Choice of thickness of a film with (110) faces for a target ionisation energy of RbAu (CsCl type)

We search for the thickness of a film with (110) faces that brings the ionisation energy of RbAu (CsCl type) to 3.727 eV, within 0.010 eV, using PBE calculations in Quantum ESPRESSO. Runs can be made at 8.9, 11.9, 14.8 and 17.8 Å and at no other settings.

A first run at 17.8 Å gives 3.499 eV.

With the value of the first run too low at the extreme setting, the search can proceed in one direction only. It continues with 11.9 Å, giving 3.567 eV.

The direction was right, the step too short. A run further on, at 8.9 Å, gives 3.730 eV.

At 8.9 Å, with 3.730 eV, the target is met. In total, three runs were needed.